### Screening of crystals that contain rhodium for a chosen value of the density

Which of 9 crystals that contain rhodium reaches a density of 7.3 g/cm³ within 0.3 g/cm³? I address this with LDA calculations in VASP 6.6.1, one candidate after another.

The mean atomic mass is already known for every candidate and is listed below.

| candidate | structure | mean atomic mass (u) |
|---|---|---|
| ZrRh3 | Cu3Au type | 100.0 |
| LiRh | WC type | 54.9 |
| Pt3Rh | Cu3Au type | 172.0 |
| LiRhBr2 | Cmcm | 67.4 |
| TiRh | P4/mmm | 75.4 |
| RhGe | P2_13 | 87.8 |
| AlRh | CsCl type | 64.9 |
| Be3Rh | I4/mmm | 32.5 |
| RhPb | P6/mmm | 155.1 |

I guide the selection by a trend seen in earlier results for crystals that contain rhodium: a higher mean atomic mass mostly comes with a higher density. For the first candidate, AlRh, the calculation gives 8.4 g/cm³. The result exceeds the target. I therefore choose LiRh, whose mean atomic mass is lower at 54.9 u, and obtain 7.3 g/cm³. This crystal matches the target of 7.3 g/cm³ within the tolerance, so it is the one I was looking for. The search took two runs.